Looking among crystals of space group Pnma for one with a given density

Here 11 crystals of space group Pnma are screened for a density of 2.54 g/cm³, with a tolerance of 0.30 g/cm³, by calculating one candidate after the other with PBEsol in GPAW 26.7.0. Each candidate comes with a known mean atomic mass, listed here.

```json
[
  {"candidate": "PdGe", "mean atomic mass (u)": 90},
  {"candidate": "KClO4", "mean atomic mass (u)": 23},
  {"candidate": "PbI2", "mean atomic mass (u)": 154},
  {"candidate": "NbIrSi", "mean atomic mass (u)": 104},
  {"candidate": "NiGe", "mean atomic mass (u)": 66},
  {"candidate": "SrHfO3", "mean atomic mass (u)": 63},
  {"candidate": "BiF3", "mean atomic mass (u)": 66},
  {"candidate": "NiSi", "mean atomic mass (u)": 43},
  {"candidate": "TiNiGe", "mean atomic mass (u)": 60},
  {"candidate": "PtGe", "mean atomic mass (u)": 134},
  {"candidate": "BaBr2", "mean atomic mass (u)": 99}
]
```

The choice of candidates is guided by earlier results for crystals of space group Pnma, in which a higher mean atomic mass has mostly gone together with a higher density.

The search begins with TiNiGe, for which the density is 7.34 g/cm³. Being too high, this calls for a candidate with a mean atomic mass that is lower. KClO4, at 23 u, gives 2.54 g/cm³. That matches the target of 2.54 g/cm³, and the search ends after two runs.